We ask what isotropic strain brings the width of the top valence band of PbS (rock salt) to 2.6 eV, allowing a deviation of 0.1 eV. The answer is sought through calculations with PBE in the unnamed code. The search is confined to the settings -3, -2.5, -1, -0.5, 0, +1, +1.5 and +3 %, since these are the only ones at which a run can be made.

The first run, at 0 %, gives 3.2 eV. The result exceeds the target. With only one run it is not yet known which way the setting should change, so a second run follows at +1.5 %, and it yields 2.9 eV. Taking the last two results as lying on a straight line gives an estimate of about +3.00 % for the target. The closest setting available is +3 %, where the calculation gives 2.6 eV. With this value inside the tolerance, the search comes to an end.

The table below summarises the full sequence of runs just described, from the first to the last.

```
strain (%)  top valence band width (eV)
0                                   3.2
1.5                                 2.9
3                                   2.6
```